Problem: at which strain along a shortest lattice vector under uniaxial stress does the minimum direct gap of MgSn2O3 (single layer) reach 2.81 eV, to within 0.01 eV? This is answered by calculations with r2SCAN in VASP. We may carry out runs at 0, +1, +2 and +4 % and at no intermediate or additional settings.

Run 1 at 0 %: 2.69 eV. Since the first run was already at an end of the range and came out too low, all remaining settings lie on one side. +2 % is next and gives 2.75 eV. Linearly, the target would lie at about +4.0 %. The closest setting available is +4 %. It gives 2.81 eV. That is close enough to the target, so we stop here.